We want to find the share of P replaced by As at which AlP (zinc blende) has a lattice parameter a of 5.58 Å, to within 0.01 Å, using PET-MAD-S 1.6 in UPET 0.3.1. Only the settings 0, 25, 50, 75 and 100 % are available for runs, so the search is limited to these.

Starting from 75 %, the result is 5.63 Å. That is above the target. To see which way the value moves, we also ran at 25 % and obtained 5.53 Å. Fitting a straight line through the two most recent results gives about 50 %, and the nearest setting, 50 %, yields 5.58 Å. The result is within the tolerance, which completes the search after three runs.